Which of the crystals that contain aluminium has the wanted estimated Vickers hardness

Target: an estimated Vickers hardness of 7.5 GPa, within 0.1 GPa. Candidates: 10 crystals that contain aluminium. Each is calculated in turn with PBEsol, using GPAW. The bulk modulus of each candidate is known from earlier calculations and listed below.

```json
[
  {"candidate": "AlGa2As3", "structure": "Cmc2_1", "bulk modulus (GPa)": 71},
  {"candidate": "AlP", "structure": "Pa-3", "bulk modulus (GPa)": 87},
  {"candidate": "Al3InP4", "structure": "P-43m", "bulk modulus (GPa)": 82},
  {"candidate": "AlSb", "structure": "Pa-3", "bulk modulus (GPa)": 53},
  {"candidate": "Al4Sb2AsP", "structure": "P3m1", "bulk modulus (GPa)": 64},
  {"candidate": "Al4Sb2AsP", "structure": "I-42m", "bulk modulus (GPa)": 65},
  {"candidate": "Al3Sb2As", "structure": "P3m1", "bulk modulus (GPa)": 59},
  {"candidate": "AlP", "structure": "wurtzite", "bulk modulus (GPa)": 87},
  {"candidate": "Al4As3P", "structure": "P-43m", "bulk modulus (GPa)": 76},
  {"candidate": "Al2InSbP2", "structure": "Cm", "bulk modulus (GPa)": 68}
]
```

Earlier results for crystals that contain aluminium show that those with a higher bulk modulus mostly have a higher estimated Vickers hardness. This guides the choice. Starting with Al4Sb2AsP (I-42m), the calculation gives 5.2 GPa. Too low, so next a crystal with a higher bulk modulus: AlP (Pa-3), at 87 GPa. It gives 7.5 GPa. This crystal meets the target 7.5 GPa, and the search ends.